To find the biaxial strain in the (001) plane at which YAl2 (cubic Laves) attains a mean nearest-neighbour distance of 2.9143 Å, within 0.0020 Å, we performed a series of PET-MAD-S 1.6 calculations with UPET 0.3.1. Since runs are possible only at -1, -0.5, 0, +0.5 and +1 %, the answer is restricted to these values.

The first calculation, at −0.5 %, gives 2.9269 Å. It is known that stretching a crystal usually moves its atoms apart. As the current result was too high, this pointed to −1 % as the next setting, and the run there gave 2.9129 Å. This value lies within the tolerance, so the search was complete after two runs.